**A target minimum direct gap among crystals of space group R-3m**

Calculations with HSE06@PBE in GPAW 26.7.0 search 12 crystals of space group R-3m for a minimum direct gap of 4.7 eV, within 0.2 eV. One candidate is calculated at a time. The geometries come from an earlier relaxation with PBE.

The mean atomic mass of each candidate is already known. It is listed below.

\begin{tabular}{lr}
\hline
candidate & mean atomic mass (u) \\
\hline
InAlN2 & 42.45 \\
Rb5AuSb2 & 108.48 \\
NaBiTe2 & 121.79 \\
AgAsS2 & 61.73 \\
Cs2O & 93.94 \\
K5AuSb2 & 79.50 \\
NaLiP2F12 & 19.99 \\
CaHgI2F2 & 88.74 \\
Cs5AuSb2 & 138.13 \\
K2ICl & 60.14 \\
NaLiAs2F12 & 25.48 \\
MgZnO2 & 30.42 \\
\hline
\end{tabular}

Earlier results for crystals of space group R-3m suggest a rule. A higher mean atomic mass mostly comes with a smaller minimum direct gap. Candidates were chosen with this in mind.

First, NaBiTe2 is tried. It gives a minimum direct gap of 1.8 eV. The value is too low. The search moves to a lower mean atomic mass. K5AuSb2, with 79.50 u, gives 1.5 eV. Contrary to the rule of thumb, K5AuSb2 gives a result further from the target. The mean atomic mass does not account for everything. The search continues. Since the value falls short of the target, a crystal with a lower mean atomic mass is chosen next. This is MgZnO2, at 30.42 u, which gives 4.6 eV. This crystal is the one sought. The search needed three runs in total.